Searching crystals of space group F-43m that contain sulfur for a given volume per atom

Goal: a volume per atom of 28.49 Å³, with a tolerance of 0.40 Å³. Candidates: 11 crystals of space group F-43m that contain sulfur. Method: MACE-MPA-0 in MACE 0.3.16, one crystal per run. Each candidate comes with a known mean atomic mass, as follows:

| candidate | mean atomic mass (u) |
|---|---|
| MgAl4CdS8 | 35.8 |
| BaSiSO6 | 32.6 |
| VCr4CuS8 | 41.4 |
| FeCo4CuS8 | 43.7 |
| Cr4AlAgS8 | 42.8 |
| HfTeS | 112.7 |
| V4AlS8 | 37.5 |
| Cr4FeCuS8 | 41.7 |
| Y4MgZnS8 | 50.1 |
| ReTeS | 115.3 |
| Zn8SeS6O | 50.6 |

Earlier results for crystals of space group F-43m that contain sulfur show that a higher mean atomic mass mostly goes with a larger volume per atom. This guides the choice.

First up: Cr4AlAgS8. Result: 18.57 Å³. Too low. A crystal with a higher mean atomic mass comes next: HfTeS, at 112.7 u. It gives 28.48 Å³. Done in two runs: this crystal is the one that was looked for.